Here 8 films with (10-10) faces are screened for an electron affinity of 2.630 eV, within 0.060 eV. The electron affinity of each candidate is computed separately with HSE06@PBE in GPAW. Before these calculations, all structures were relaxed with PBE.

The candidates are listed below together with their band gap. Each value is taken from earlier calculations.

| candidate | crystal structure | film | band gap (eV) |
|---|---|---|---|
| AlN(10-10) | wurtzite | 13.6 Å | 3.9 |
| BeTe(10-10) | wurtzite | 13.8 Å | 2.8 |
| SiGe(10-10) | R-3m | 5.7 Å, H-capped | 2.3 |
| ZnS(10-10) | wurtzite | 13.3 Å | 3.3 |
| CdS(10-10) | wurtzite | 7.3 Å | 2.5 |
| SiC(10-10) | wurtzite | 16.1 Å, H-capped | 3.5 |
| AlGa2In3As3P3(10-10) | P31m | 18.5 Å | 1.3 |
| HgSe(10-10) | P3_221 | 4.9 Å | 1.6 |

Earlier results for films with (10-10) faces point to a relation between band gap and electron affinity. A larger band gap mostly comes with a smaller electron affinity. The search is guided by this relation.

The search starts with ZnS(10-10), which gives 3.531 eV.

Since the result lies above the target, a crystal with a larger band gap is taken next: AlN(10-10), at 3.9 eV, which gives 2.632 eV.

This crystal is therefore the one that was sought.